Goal: a minimum direct gap of 0.30 eV, within 0.04 eV, among 11 films that contain palladium. One candidate per run, calculated with PBEsol in VASP.

The table lists the mean nearest-neighbour distance for each candidate, taken from earlier calculations.

\begin{tabular}{lrrr}
\hline
candidate & crystal structure & film & mean nearest-neighbour distance (Å) \\
\hline
PdPtS2(110) & Pmm2 & 12.1 Å & 2.2732 \\
Na2PdC2(11-20) & P-3m1 & 8.9 Å & 1.8969 \\
Rb4PdPtC4(11-20) & P-3m1 & 8.0 Å & 2.0772 \\
PdPtSe4(010) & P2\_1/c & 5.9 Å & 2.3740 \\
Li2PdO2(010) & Immm & 7.6 Å & 1.9267 \\
PdPtAs4(001) & P2\_1/c & 6.0 Å & 2.4078 \\
Sr2PdO3(001) & Immm & 12.7 Å & 2.1674 \\
SrCaPdO3(001) & – & 13 Å, Ca at the surface & 2.1415 \\
PdTe2(001) & Pa-3 & 6.6 Å & 2.6787 \\
PdPtTe4(001) & P2\_1/c & 6.6 Å & 2.6797 \\
Cs2PdF6(110) & Fm-3m & 6.3 Å & 2.1639 \\
\hline
\end{tabular}

Within films that contain palladium, candidates with a larger mean nearest-neighbour distance have mostly shown a smaller minimum direct gap in earlier results, which directs the selection.

1. Starting with Na2PdC2(11-20), the result is 0.59 eV.
2. The result lies above the target, so the search moves to a larger mean nearest-neighbour distance. Rb4PdPtC4(11-20), at 2.0772 Å, gives 0.77 eV.
3. Rb4PdPtC4(11-20) runs against the heuristic: its result lies further from the target. Other factors than mean nearest-neighbour distance matter, so the search continues. Since the value is too high, the next candidate is PdPtS2(110), whose mean nearest-neighbour distance is larger (2.2732 Å). Result: 0.28 eV.

This is the crystal being looked for. The search ends after three runs.